The question addressed here is which of 16 crystals that contain hafnium has a density of 12.84 g/cm³, within 0.30 g/cm³. The density is calculated for one candidate at a time with TM in VASP. The table below gives the mean atomic mass, known in advance, for every candidate.

\begin{tabular}{lr}
\hline
candidate & mean atomic mass (u) \\
\hline
Hf3TiO8 (Immm) & 59 \\
HfS (WC type) & 105 \\
HfTaIr6 (Fm-3m) & 189 \\
Hf3SiO8 (Immm) & 58 \\
ZrHfO4 (I4\_1/a) & 56 \\
La2MgHfO6 (R-3) & 58 \\
ZrHf3CN3 (Amm2) & 85 \\
HfTa2NbN4 (Pmm2) & 86 \\
HfPd3 (Cu3Au type) & 124 \\
Ba2ScHfO6 (Fm-3m) & 59 \\
ZrHfTiN3 (Imm2) & 60 \\
HfO2 (P4\_2/nmc) & 70 \\
Hf2N2O (I4/mmm) & 80 \\
HfTiO4 (I4\_1md) & 48 \\
Hf3C2 (R-3m) & 112 \\
MgHfN2 (R-3m) & 58 \\
\hline
\end{tabular}

Prior results for crystals that contain hafnium suggest that the density is mostly higher where the mean atomic mass is higher, and the search makes use of this relation.

The initial candidate, HfTiO4, gives a value of 6.98 g/cm³.

Since the value falls short of the target, the search turns to a crystal with a higher mean atomic mass, namely HfS (105 u). The result is 10.43 g/cm³.

The value lies below the target. The next candidate is therefore HfPd3, with a higher mean atomic mass of 124 u, and its calculation yields 13.29 g/cm³.

A straight line through the last two results places the target at a mean atomic mass of about 121 u. Among the remaining candidates, Hf3C2 comes nearest, with 112 u, and gives 12.71 g/cm³.

This crystal thus satisfies the condition of the search, which ends here.